### The strain along [1-100] under uniaxial stress required for a set uniaxial stress in AlGa2InO6 (R3)

The task is to determine the strain along [1-100] under uniaxial stress that brings the uniaxial stress of AlGa2InO6 (R3) to 3.248 GPa, allowing a deviation of 0.700 GPa. Each run is a MACE-MPA-0 calculation in MACE. Consider only -3, -1.5, +1.5 and +3 %, since runs at any other setting are not possible here.

The first run, at +3 %, gives 6.555 GPa. The value so far is too high. Since more stretching needs more tensile stress, the next setting is −1.5 %. It gives −3.720 GPa. From the last two runs, a linear estimate gives +1.6 %. The run at the nearest setting, +1.5 %, yields 3.429 GPa. The tolerance is satisfied, and the search is complete.